We look for the pressure at which Li2Te (antifluorite) has a band gap of 3.35 eV, within 0.01 eV. The runs use HSE06 in PySCF. The relaxed structures come from PBEsol. The search is limited to 0, 1.5, 3 and 4.5 GPa. Runs at other settings are not possible.

Starting at 0 GPa yields 3.44 eV. The first run used an end setting and gave a value that was too high. Only settings on one side remain. The next is 1.5 GPa, which gives 3.35 eV. This is within the tolerance, so the search ends.